### Searching among crystals that contain aluminium for a wanted Young's modulus

My aim was to find a crystal among 11 crystals that contain aluminium with a Young's modulus of 235.88 GPa, allowing a deviation of 7.00 GPa. Each candidate was calculated separately with PBE in the unnamed plane-wave code.

I started from earlier calculations of the volume per atom, which I collected for all candidates in this table:

| candidate | volume per atom (Å³) |
|---|---|
| YAl2 (cubic Laves) | 20.356 |
| La2ScAlO6 (R3) | 13.647 |
| Al2GaSb2As (Imm2) | 27.844 |
| Al5NiPt2Ru2 (P4mm) | 13.746 |
| Al3GaO6 (R3) | 9.071 |
| Al3Ga3Sb2As4 (Cm) | 25.620 |
| Al2SbAs (R3m) | 26.748 |
| GaAlAs2 (P-4m2) | 23.606 |
| YScAlN3 (C2/c) | 11.765 |
| AlRh (CsCl type) | 13.517 |
| AlGa3Sb4 (Cm) | 30.044 |

Among crystals that contain aluminium, a larger volume per atom mostly goes with a lower Young's modulus, according to earlier results. This helped me decide which candidate to try. My first calculation was for Al3Ga3Sb2As4, with a result of 88.88 GPa. Because the result was too low, I looked for a smaller volume per atom and chose AlRh at 13.517 Å³. I got 236.76 GPa. That meets the target of 235.88 GPa within the tolerance, so this is the crystal I wanted, found after two runs.